**Search for a chosen entropy at 298 K among crystals of space group I-42d**

Which of 10 crystals of space group I-42d has an entropy at 298 K of 14.0 J/(K·mol of atoms), within 0.3 J/(K·mol of atoms)? The entropy at 298 K is calculated for one candidate at a time, with PET-OMAD-S in UPET.

Earlier calculations give the volume per atom of each candidate. The table below lists them.

| candidate | volume per atom (Å³) |
|---|---|
| LiGaTe2 | 29.30 |
| ZnSnSb2 | 30.95 |
| MgSnAs2 | 27.57 |
| Ga2BiP | 24.97 |
| GaAlN2 | 10.93 |
| LiGaSe2 | 23.01 |
| MgGeAs2 | 24.64 |
| AlAgSe2 | 24.07 |
| CdGeAs2 | 25.02 |
| LiInTe2 | 32.39 |

Earlier results for crystals of space group I-42d show that those with a larger volume per atom mostly have a higher entropy at 298 K. This trend guided the choice of candidates.

ZnSnSb2 is calculated first. Its entropy at 298 K comes out as 43.1 J/(K·mol of atoms).

This lies above the target. A smaller volume per atom is needed. GaAlN2 has 10.93 Å³ and gives 13.8 J/(K·mol of atoms).

This crystal is the one sought. The search needed two runs in total.